Target volume per atom among crystals of space group Cm

Which of 10 crystals of space group Cm has a volume per atom of 14.83 Å³, within 0.40 Å³? The volume per atom is calculated with PET-OMAD-S in UPET, one candidate at a time.

Known values of mean atomic mass for all candidates are given below.

| candidate | mean atomic mass (u) |
|---|---|
| GaInSb2 | 107.02 |
| Mg2CdGe3O6 | 39.58 |
| Ge9Pb | 86.09 |
| W2GeSn3 | 132.74 |
| AlGa7As5P3 | 61.41 |
| Si3Ge3Pb2 | 89.57 |
| InP2N3 | 36.46 |
| Al2GaIn2As4P | 68.40 |
| Ti3Mo3Si5 | 51.99 |
| AlGa3As2P2 | 55.99 |

Earlier results for crystals of space group Cm show that a higher mean atomic mass mostly comes with a larger volume per atom. This trend guides the choice of candidates.

For AlGa3As2P2, the first candidate, the volume per atom comes out as 21.45 Å³. Since the value exceeds the target, a crystal with a lower mean atomic mass is chosen next. This is Mg2CdGe3O6, at 39.58 u, which gives 14.14 Å³. With the result too low, the search turns to a higher mean atomic mass. Ti3Mo3Si5, with 51.99 u, gives 14.85 Å³. The result agrees with the target of 14.83 Å³ within the tolerance. The search ends with this crystal.